Which strain along [001] under uniaxial stress gives Ge3Sn3N8 (Pm) a transverse strain of 0.6 %, within 0.1 %? Runs with PET-OMat-S in UPET 0.3.1 settle the question. Calculations are available only at the following settings: -2, -1, +1 and +2 %.

The first run, at +2 %, gives -0.6 %.

The result is too low, and because a crystal that is stretched in one direction usually shrinks across it, the next setting is +1 %. It yields -0.3 %.

The last two runs, joined by a straight line, meet the target at about -2.0 %. The run at -2 %, the nearest available, gives 0.6 %.

This is within the tolerance, which ends the search after three runs.